Among 14 crystals of space group Pm, one with a minimum direct gap of 2.232 eV within 0.100 eV is searched for. Each candidate is calculated in turn with r2SCAN using GPAW.

For each candidate, the known mean atomic mass is given in the following table.

\begin{tabular}{lr}
\hline
candidate & mean atomic mass (u) \\
\hline
Si4Ge11Sn & 64.4 \\
AlIn3N4 & 53.4 \\
MgHg3S4 & 94.3 \\
AlIn3As4 & 83.9 \\
Hf2TiSiO8 & 46.7 \\
MgZnCd2O4 & 47.3 \\
LaLuY2O6 & 58.8 \\
HfTi2SiO8 & 35.9 \\
AlIn3Sb4 & 107.3 \\
MgHg3Se4 & 117.7 \\
AlIn3P4 & 61.9 \\
Si2Ge3SnN8 & 36.1 \\
Al2Ga2AsP3 & 45.2 \\
Al6As5P & 47.3 \\
\hline
\end{tabular}

In choosing among the candidates, use is made of the observation that, for crystals of space group Pm, a higher mean atomic mass mostly goes with a smaller minimum direct gap.

1. First, MgHg3Se4 is calculated. Its minimum direct gap is 0.236 eV.
2. Too low. A lower mean atomic mass is chosen next, that of Si4Ge11Sn (64.4 u), which yields 0.236 eV.
3. Since the value is too low, HfTi2SiO8 is calculated next for its lower mean atomic mass of 35.9 u. The result is 2.169 eV.

This crystal is therefore the one that was sought, and the search ends.